Searching crystals that contain aluminium for a given band gap

The search covers 16 crystals that contain aluminium. For each candidate, VASP calculates the band gap with PBE. The target is 4.0 eV, with a tolerance of 0.2 eV.

The table below gives the known volume per atom of each candidate. The values are taken from earlier calculations.

| candidate | structure | volume per atom (Å³) |
|---|---|---|
| SmAlGe | I4_1md | 22.990 |
| AlN | zinc blende | 10.656 |
| AlInCdTe4 | I-4 | 35.212 |
| MgZnAl4O8 | F-43m | 9.744 |
| Al2In | I4/mmm | 20.174 |
| ZrAl2PbO6 | P-3m1 | 12.533 |
| Hf5Al2C3 | R-3m | 15.910 |
| SrAlGe | P-6m2 | 25.758 |
| Al3Ga2In3N8 | P3m1 | 12.887 |
| Al3Sb2As | Imm2 | 27.861 |
| Al2In3As3N2 | Cm | 20.425 |
| LaAl2BiO6 | P-3m1 | 13.497 |
| AlN | NiAs type | 8.612 |
| PrAlSO2 | P4/mmm | 13.902 |
| Al2GaInCd2O8 | Pm | 12.072 |
| ScAlBi2 | R-3m | 27.094 |

For crystals that contain aluminium, earlier results show a trend. Where the volume per atom is larger, the band gap is mostly smaller. The choice of candidates follows this trend.

Candidate one is PrAlSO2. It yields 0.0 eV.

The target is higher than this result. The next choice is AlN (NiAs type), whose volume per atom is smaller, at 8.612 Å³. It gives 4.7 eV.

A straight line through the last two results puts the target at a volume per atom of about 9.400 Å³. Among the remaining candidates, MgZnAl4O8 comes nearest, at 9.744 Å³. It gives 4.3 eV.

The value is too high. AlN (zinc blende) is calculated next, because its volume per atom of 10.656 Å³ is larger. The result is 3.3 eV.

The search ends without a match. The results so far and the search rule place the wanted volume per atom between 9.744 Å³ and 10.656 Å³. None of the untried candidates has a value in that range. The closest result was for MgZnAl4O8, with 4.3 eV.